This entry searches 12 crystals that contain selenium for one with a maximum zone-centre phonon frequency without LO shift of 317.65 cm⁻¹, within 6.00 cm⁻¹. Candidates are calculated one by one with Stillinger-Weber in LAMMPS.

The volume per atom of each candidate is known from earlier calculations. The table lists them.

```
candidate    structure  volume per atom (Å³)
Zn2CdSe2S           Cm                23.360
Zn3CdSeS3           Cm                21.831
Cd2Hg2Te3Se       P3m1                32.387
Hg10TeSe8S          Cm                28.328
Zn3TeSeS            Cm                23.756
Cd6TeSe3S2        P31m                27.634
Zn5Hg2Te6Se       Imm2                28.913
Hg6TeSeS4         P3m1                26.813
Cd2SeS             R3m                26.230
ZnCd3SeS3           Pm                24.288
Hg3Se2S          I-4m2                27.091
Zn8TeSe3S4        P3m1                22.207
```

For crystals that contain selenium, earlier results indicate that the maximum zone-centre phonon frequency without LO shift is mostly lower where the volume per atom is larger. The search uses this to decide which candidate to try.

1. The first candidate is Zn2CdSe2S. Its maximum zone-centre phonon frequency without LO shift is 431.80 cm⁻¹.
2. Above the target. A larger volume per atom is needed, so Hg10TeSe8S comes next, with 28.328 Å³. Its result is 329.29 cm⁻¹.
3. The last two results, joined by a straight line, point to a volume per atom of about 28.892 Å³. Zn5Hg2Te6Se, at 28.913 Å³, is the closest left. It gives 300.27 cm⁻¹.

No match found. Going by the results so far and the search rule, the wanted crystal should have a volume per atom from 28.328 Å³ to 28.913 Å³. No untried candidate has a volume per atom in this range. The closest result was 329.29 cm⁻¹, for Hg10TeSe8S.